From a pool of 13 crystals that contain aluminium, one candidate at a time is calculated with PBE in SIESTA 5.4.2, with the goal of finding a minimum direct gap of 7.116 eV to within 0.300 eV.

The formation energy of each candidate, known from earlier calculations, is listed below.

| candidate | formation energy (eV/atom) |
|---|---|
| Al2In3Sb3P2 (Imm2) | -0.198 |
| Li2AlGaO4 (C2/m) | -2.368 |
| SrLaAlO4 (I4mm) | -3.211 |
| YScAl2O6 (R32) | -3.285 |
| LaTa2AlS8 (C2) | -1.111 |
| Sc2AlGaIn2N6 (Pm) | -0.832 |
| AlGa5N6 (Cm) | -0.747 |
| Sc4AlIn2N7 (R3m) | -1.318 |
| ScAl2GaO6 (R3) | -2.758 |
| CsAlSO (Pmm2) | -1.605 |
| ScZn2Al3O8 (R-3m) | -2.675 |
| YAl2N3 (Immm) | -1.320 |
| CaLiAlF6 (P-31c) | -3.781 |

Among crystals that contain aluminium, previous calculations show that a higher formation energy generally accompanies a smaller minimum direct gap. The selection is informed by this correlation. For the first candidate, AlGa5N6, the calculated minimum direct gap is 2.058 eV. With the value too low, a lower formation energy is sought, and YScAl2O6 (-3.285 eV/atom) is selected. It returns 4.009 eV. Since the result lies below the target, the next candidate should have a lower formation energy. The choice is CaLiAlF6 (-3.781 eV/atom), giving 7.622 eV. The search concludes without identifying a suitable crystal. The data gathered so far, together with the search criterion, place the required formation energy in the range -3.781 eV/atom to -3.285 eV/atom, yet no candidate still awaiting calculation lies in this range. The nearest value, 7.622 eV, belongs to CaLiAlF6.